To see at which biaxial strain in the (001) plane SiGe5N8 (Pm) attains a volume per atom of 12.92 Å³, within 0.02 Å³, we run a sequence of calculations with PBE in GPAW. The calculations are limited to a fixed set of settings, namely 0, +1, +2 and +3 %, and no values in between are available.

A first run at 0 % yields 12.48 Å³. The value so far is too low. Since stretching a crystal usually gives it more volume, the next setting should lie on the side this indicates, and so we take +2 %, which gives 12.77 Å³. If we draw a straight line through the last two points, it meets the target near +3.0 %. We take +3 %, the closest setting we have, and obtain 12.92 Å³. That meets the tolerance, and we can stop after three runs.